For Co2Ni2Pd (R-3m), the pressure that gives a volume per atom of 10.80 Å³, within 0.05 Å³, is sought here with r2SCAN in VASP 6.6.1. The accessible settings are limited to 0, 5, 10 and 20 GPa, and no intermediate values can be run.

At 0 GPa, the first run gives 11.69 Å³. It is known that pressure lowers the volume per atom. With the current value too high, the search moves to 5 GPa, and the run returns 11.42 Å³. Drawing a straight line through the last two results points to about 16.5 GPa. At 20 GPa, the nearest setting available, the result is 10.79 Å³. The target of 10.80 Å³ is met at 20 GPa, with 10.79 Å³, after three runs.